Determination of the shear strain between [001] and [110] at which SrS (rock salt) attains a prescribed band gap

It is asked at which shear strain between [001] and [110] the band gap of SrS (rock salt) reaches 2.422 eV, within 0.005 eV. The question is answered by calculations with PBE in CP2K 2026.2. The settings open to calculation are restricted to 0, +1.5, +3 and +4.5 %.

The starting point is 0 %, for which 2.485 eV is found.
A value that is too high was obtained in the first run, which used the end point of the range of settings. The remaining settings all lie on one side of it, and +1.5 % is taken next. It gives 2.456 eV.
A linear estimate from the last two runs places the target at about +3.3 %. The run is therefore made at +3 %, the nearest available setting, and yields 2.425 eV.
Since this falls within the tolerance, the search is complete, three runs having been made.